Calculations with TM in VASP 6.6.1 were made one candidate at a time to find which of 11 crystals with the wurtzite structure had a minimum direct gap of 4.26 eV, with a tolerance of 0.10 eV. Earlier calculations had already given the volume per atom for every candidate. These values are collected below.

| candidate | volume per atom (Å³) |
|---|---|
| BP | 11.47 |
| SiC | 10.25 |
| MgO | 11.79 |
| BeO | 6.89 |
| GaN | 11.44 |
| ZnS | 19.44 |
| MgTe | 33.16 |
| BSb | 17.64 |
| MgS | 22.35 |
| AlN | 10.39 |
| AlSb | 28.97 |

In choosing among the candidates, use was made of earlier results for crystals with the wurtzite structure: those with a larger volume per atom had mostly shown a smaller minimum direct gap. The first crystal calculated was MgS. Its minimum direct gap came out at 3.69 eV. The value lay below the target. The next candidate therefore had a smaller volume per atom: ZnS, with 19.44 Å³, which gave 2.38 eV. For ZnS, the value moved away from the target rather than toward it. This showed that the volume per atom did not decide everything, and the search was continued. As the value was below the target, AlN was calculated next, having a smaller volume per atom, 10.39 Å³. It gave 4.29 eV. The crystal examined last was accordingly the one being looked for.